One at a time, 12 crystals that contain indium are calculated with PET-MAD-S 1.6 in UPET 0.3.1 until one has a maximum zone-centre phonon frequency without LO shift of 320 cm⁻¹, within 20 cm⁻¹. Earlier calculations give the mean nearest-neighbour distance of each candidate:

| candidate | structure | mean nearest-neighbour distance (Å) |
|---|---|---|
| GaInBi2 | R-3m | 3.01 |
| LiIn2Ge | Heusler | 3.05 |
| CsInI4 | Cmmm | 3.05 |
| InAuSn3 | Cc | 2.87 |
| Al3In2Sb4N | R3m | 2.50 |
| Al5In3Sb8 | P3m1 | 2.71 |
| AlIn2SbAs2 | P3m1 | 2.58 |
| Y2InAs3 | P-6m2 | 2.91 |
| GaInAs2 | P-4m2 | 2.52 |
| In4N3F3 | C2 | 2.16 |
| Al3InB2N6 | P3m1 | 1.75 |
| GaInO3 | R3c | 1.97 |

Among crystals that contain indium, a larger mean nearest-neighbour distance mostly goes with lower values of maximum zone-centre phonon frequency without LO shift, according to earlier results. The search uses this.

For GaInO3, the first candidate, the maximum zone-centre phonon frequency without LO shift is 657 cm⁻¹.

The value is too high, so Al3In2Sb4N is tried next for its larger mean nearest-neighbour distance of 2.50 Å. It gives 711 cm⁻¹.

The step to Al3In2Sb4N went away from the target despite the rule of thumb. Since the mean nearest-neighbour distance is not all that counts, the search goes on. Since the value was too high, the next candidate had a larger mean nearest-neighbour distance. This was LiIn2Ge, with a mean nearest-neighbour distance of 3.05 Å, and it gave 212 cm⁻¹.

A straight line through the last two results puts the target at a mean nearest-neighbour distance of about 2.93 Å. Of the crystals left, Y2InAs3 comes nearest (2.91 Å), and it gives 215 cm⁻¹.

That is too low, so a crystal with a smaller mean nearest-neighbour distance comes next: Al5In3Sb8, with 2.71 Å. It gives 320 cm⁻¹.

Being close enough to 320 cm⁻¹, this crystal ends the search.